We search 10 crystals of space group P4/mmm for one with a Young's modulus of 190.46 GPa, within 8.00 GPa. Each candidate is calculated separately with MACE-MPA-0 in MACE. For each candidate, the mean nearest-neighbour distance is known from earlier calculations:

| candidate | mean nearest-neighbour distance (Å) |
|---|---|
| Sc2GaCo | 2.7699 |
| TiNiSi2 | 2.5623 |
| NbCoRu2 | 2.7024 |
| Ba2SrHf3O9 | 2.2562 |
| NiIrSn4 | 2.7358 |
| GaAuBi2 | 3.2026 |
| KNa2AuO | 2.5983 |
| GdY2SbC | 2.6520 |
| TiTaCo2 | 2.6206 |
| Co3NiCu4 | 2.4880 |

Earlier results for crystals of space group P4/mmm show that a larger mean nearest-neighbour distance mostly goes with a lower Young's modulus. This guides the choice.

1. The search begins with TiTaCo2. The result is 53.32 GPa.
2. Since the result is too low, the next candidate has a smaller mean nearest-neighbour distance: Ba2SrHf3O9, at 2.2562 Å, giving 242.74 GPa.
3. The value is above the target. We move to a larger mean nearest-neighbour distance and try Co3NiCu4 (2.4880 Å), which gives 176.88 GPa.

The search ends without a match. The results so far and the search rule point to a mean nearest-neighbour distance between 2.2562 Å and 2.4880 Å. No untried candidate lies in that range. The closest result was for Co3NiCu4, at 176.88 GPa.